Picking out one of the crystals of three elements by its band gap

Goal: find a crystal among 8 crystals of three elements with a band gap of 0.982 eV ± 0.200 eV. Each candidate gets its own PBE run in GPAW. These runs start from structures that PBEsol had already relaxed.

Each candidate's mean atomic mass is already available. The list:

| candidate | structure | mean atomic mass (u) |
|---|---|---|
| ScBiO3 | R3m | 60.39 |
| LiCrS2 | P-3m1 | 30.76 |
| CuAg2Sn | Pmm2 | 99.50 |
| Zn3HgS4 | P3m1 | 65.62 |
| Sc2GaN3 | P-6m2 | 33.61 |
| SrAl4O7 | C2/c | 25.63 |
| ZrAlC2 | P4/mmm | 35.56 |
| Li2CO3 | C2/m | 12.31 |

Past results on crystals of three elements point one way. A higher mean atomic mass usually comes with a smaller band gap, and that helps decide what to try.

Starting with Li2CO3, the calculated band gap is 4.510 eV.

That's too high, so next is a crystal with a higher mean atomic mass: Zn3HgS4, at 65.62 u. It gives 0.971 eV.

This result fits, so this crystal is the answer and the search ends.